The search covers 11 films with (11-20) faces, with the goal of a net spin moment per atom of 1.8 μB within 0.1 μB. One candidate at a time is calculated with PBEsol, run in Quantum ESPRESSO. The table below gives the mean nearest-neighbour distance of each candidate, taken from earlier calculations.

| candidate | crystal structure | film | mean nearest-neighbour distance (Å) |
|---|---|---|---|
| Co3Si2(11-20) | P-6m2 | 7.5 Å | 2.2634 |
| NiPd(11-20) | R-3m | 5.3 Å | 2.4619 |
| FeCo2(11-20) | P-3m1 | 3.7 Å | 2.3190 |
| CoCuPt(11-20) | P3m1 | 5.3 Å | 2.4061 |
| NbVN2(11-20) | P-6m2 | 8.5 Å | 2.0277 |
| ZnCoSO(11-20) | P3m1 | 3.4 Å | 1.9382 |
| Co2NiCu3(11-20) | – | 7 Å, Ni at the surface | 2.3741 |
| CoPtO2(11-20) | R-3m | 4.2 Å | 1.8650 |
| NbMnAs2(11-20) | P-3m1 | 6.8 Å | 2.4798 |
| CrTe(11-20) | NiAs type | 8.1 Å | 2.7136 |
| CoNiPt(11-20) | P3m1 | 6.5 Å | 2.3994 |

Earlier results for films with (11-20) faces show that those with a larger mean nearest-neighbour distance mostly have a larger net spin moment per atom. This trend guides the choice of the next candidate. The first calculation, for NiPd(11-20), yields a net spin moment per atom of 0.6 μB. The result lies below the target, so the next choice is CrTe(11-20), with a larger mean nearest-neighbour distance of 2.7136 Å. This gives 1.9 μB. The result falls within the tolerance, so this crystal is the one sought, found after two runs.